At which biaxial strain in the (001) plane does the Fermi velocity of Ti2Ag (I4/mmm) reach 3.23 ×10⁵ m/s, within 0.03 ×10⁵ m/s? Calculations with PBE in GPAW 26.7.0 are used to find it. Geometries were taken from a prior relaxation with PBEsol. The available settings are -1, 0, +1 and +2 %, and runs at any other setting are not possible.

Starting at 0 % gives 3.39 ×10⁵ m/s. Too high. To find the direction, a second run follows at +2 %, giving 3.73 ×10⁵ m/s. The last two results, joined by a straight line, reach the target at about -0.9 %. At -1 %, the nearest available setting, the result is 3.21 ×10⁵ m/s. That meets the target of 3.23 ×10⁵ m/s. Search complete.

The following table gives all runs in the order in which they were carried out.

```
strain (%)  mean Fermi velocity (×10⁵ m/s)
0                                     3.39
2                                     3.73
-1                                    3.21
```